Using UPET 0.3.1 with PET-OMat-S+D3(BJ), we locate the pressure at which Zr2HfGeO8 (Amm2) reaches a density of 7.281 g/cm³ to within 0.010 g/cm³. The available settings are limited to 0, 1.5, 3, 4.5 and 6 GPa.

A first run at 0 GPa gives a value of 7.029 g/cm³. We know that pressure raises the density. As the present value is too low, the search continues with 1.5 GPa and obtains 7.096 g/cm³. The last two runs define a straight line that meets the target at about 5.6 GPa. We therefore calculate at 6 GPa, the nearest option, which gives 7.278 g/cm³. This value is within the tolerance, which ends the search.